Which of these 11 crystals of space group I-4 has a formation energy of −0.600 eV/atom, within 0.070 eV/atom? We calculate the formation energy for one candidate at a time, using PBEsol in Quantum ESPRESSO.

The table below lists the volume per atom for each candidate, taken from earlier calculations.

\begin{tabular}{lr}
\hline
candidate & volume per atom (Å³) \\
\hline
TiSi5N8 & 10.06 \\
HfSi5N8 & 10.45 \\
Hf2SiGeO8 & 9.97 \\
CdCu2GeSe4 & 22.69 \\
ZrSi5N8 & 10.52 \\
AlInHgSe4 & 26.95 \\
LiMnPO4 & 12.44 \\
AlCd2CuSe4 & 24.48 \\
SrCaAu4O8 & 13.35 \\
SiGeO4 & 15.39 \\
YAl2InN4 & 13.18 \\
\hline
\end{tabular}

Earlier results tell us something useful about crystals of space group I-4: when the volume per atom is larger, the formation energy is mostly higher as well. This guides which candidate we pick.

1. First we calculate LiMnPO4 and get a formation energy of −2.142 eV/atom.
2. That is too low, so next we try a crystal with a larger volume per atom: AlCd2CuSe4, whose volume per atom is 24.48 Å³. It gives −0.573 eV/atom.

This crystal matches the target of −0.600 eV/atom, so we are done after two runs.